At which pressure does the mean nearest-neighbour distance of LaTe (rock salt) reach 3.173 Å, within 0.004 Å? Calculations with r2SCAN in the unnamed code answer this. We can run at 0, 1.5, 3 and 4.5 GPa. No other settings are possible.

At 0 GPa, the first run yields 3.248 Å. The value so far is too high. We know that pressure usually brings the atoms closer together. This points to 3 GPa as the next setting. It gives 3.198 Å. By a linear estimate, the target lies at about 4.5 GPa. The next run is at 4.5 GPa, the nearest available setting. It yields 3.176 Å. The tolerance is met, so the search ends. It took three runs in total.